At which biaxial strain in the (0001) plane does the density of BaCd2SeC (P3m1) come to 6.233 g/cm³, within 0.020 g/cm³? Calculations with PBE in GPAW answer this. Runs are possible at -1, 0, +1 and +2 % only.

At +2 %, the first calculation gives 6.044 g/cm³. The value so far is too low. Since stretching a crystal usually lowers its density, the search moves to 0 %, which gives 6.200 g/cm³. The value moved toward the target without reaching it. A run further on, at -1 %, gives 6.280 g/cm³. No available setting meets the target of 6.233 g/cm³. It lies between the results for the neighbouring settings -1 % and 0 %, neither of which comes close enough. The nearer one, 0 %, gives 6.200 g/cm³, and linear interpolation places the target near -0.4 %.